## Al2In3P5 (R3m): the biaxial strain in the (0001) plane required for a given volume per atom

For Al2In3P5 (R3m), the biaxial strain in the (0001) plane was sought at which the volume per atom equals 23.779 Å³, within 0.060 Å³. The answer was obtained from MACE-MPA-0 calculations in MACE 0.3.16. Only -1.2, 0, +1.2 and +2.4 % are available as settings for these runs.

A first run was made at +1.2 % and gave 24.531 Å³. Because the result so far was too high and stretching a crystal usually gives it more volume, 0 % was chosen next. It gave 24.133 Å³. By a linear estimate through the last two runs, about −1.1 % would be needed. At −1.2 %, the nearest setting available, 23.741 Å³ was obtained. The target is met at −1.2 %, where 23.741 Å³ was obtained. Three runs were needed in all.

The table below gives every run mentioned above, in the sequence in which it was carried out.

```
strain (%)  volume per atom (Å³)
1.2                       24.531
0                         24.133
−1.2                      23.741
```